# Finding the pressure at which Zr2TiGeO8 (Cm) reaches a chosen density

The aim is a density of 4.58 g/cm³ for Zr2TiGeO8 (Cm), within 0.02 g/cm³, by changing the pressure. Each setting was calculated with rigid-ion Morse, using LAMMPS 22 Jul 2025. Since the calculations can only be done at 0, 5, 10, 15 and 20 GPa, the question really comes down to which of these settings gets closest.

I started at 0 GPa, which gives 4.45 g/cm³. The current result is too low, and pressure raises the density. Putting those two together, the next setting to try was 5 GPa. It gave 4.57 g/cm³. That meets the target: at 5 GPa the value is 4.57 g/cm³, close enough to 4.58 g/cm³. It took two runs in all.